Calculations with PBEsol+D3 in SIESTA were run on one candidate at a time to find which of 11 films that contain sulfur had an electron affinity of 3.82 eV, within 0.10 eV. Structural relaxation had been done earlier with PBEsol, and those structures were used as input.

The following values of band gap, one per candidate, came from earlier calculations.

```
candidate        crystal structure                    film  band gap (eV)
InAgS2(110)                  I-42d                   4.1 Å           2.17
CuBiS2(100)                   Pnma                  15.4 Å           0.27
MgCd3S4(010)                P2_1/m                   3.8 Å           1.36
ZnCd2SeS2(100)               I-4m2                   4.1 Å           2.25
Mg3ZnS4(11-20)                R-3m                   5.5 Å           0.29
MgZn4S5(100)                   I-4                  17.1 Å           1.66
La2SO2(11-20)                P-3m1                   8.0 Å           2.47
K2SBr2O5(11-20)                  –  12 Å, S at the surface           3.04
CsLuS2(11-20)             P6_3/mmc                   7.9 Å           2.43
MgZnCd2S4(010)                  Cm                   8.0 Å           2.54
LiAlS2(11-20)                 P3m1                   9.4 Å           2.19
```

Candidates were picked using a trend seen in earlier results for films that contain sulfur, where those with a larger band gap mostly showed a smaller electron affinity. For the first candidate, La2SO2(11-20), the calculated electron affinity was 1.55 eV. The result was below the target, so the next candidate had a smaller band gap. This was Mg3ZnS4(11-20) (0.29 eV), which gave 4.00 eV. Being too high, the value called for a crystal with a larger band gap. MgZn4S5(100), at 1.66 eV, was chosen and gave 4.23 eV. With MgZn4S5(100), the value went the wrong way despite the rule of thumb, so band gap was not the only factor. The search was continued. Since the last result exceeded the target, InAgS2(110) was tried next, as its band gap of 2.17 eV was larger. It gave 3.91 eV. The tolerance was met with this crystal, and the search ended.